### The share of Zn replaced by In at which TiZn2Pd (P4/mmm) reaches a chosen lattice parameter c

We look for the share of Zn replaced by In that brings the lattice parameter c of TiZn2Pd (P4/mmm) to 6.42 Å, allowing a deviation of 0.01 Å. The runs are SevenNet-0 calculations carried out in SevenNet 0.13.0. Calculations are available only at 0, 6.25, 12.5 and 25 %, so the answer has to be chosen from among these settings.

The search opens with a run at 25 %, which gives 7.12 Å. We started at one end of the available settings, and the value there is too high. Only the settings on the opposite side can help, so the next run uses 6.25 % and yields 6.39 Å. The target now lies between the results at 6.25 % and 25 %, so the next run is at 12.5 %, between the two. It gives 6.42 Å. This is within the tolerance, so the search ends here after three runs.